The strain along [001] under uniaxial stress at which the minimum direct gap of Mg2AsP7 (P1) equals 0.495 eV within 0.006 eV is sought. Calculations are carried out with vdW-DF3-opt1 in Quantum ESPRESSO. These calculations were performed on structures that had already been relaxed at the HSE06 level. No setting other than -3, -2, -1 and 0 % can be used in a run.

A first calculation at 0 % yields 0.612 eV. With the first run made at a limit of the range and its value too high, settings on only one side are left for consideration. -2 % is selected next. The result is 0.540 eV. From a linear estimate based on the last two results, the target is expected near -3.3 %. The closest setting that can be used is -3 %, where 0.498 eV is obtained. With this result inside the tolerance, the search is complete after three runs.

The table below lists each run described above, in the order of execution.

```
strain (%)  minimum direct gap (eV)
0                             0.612
-2                            0.540
-3                            0.498
```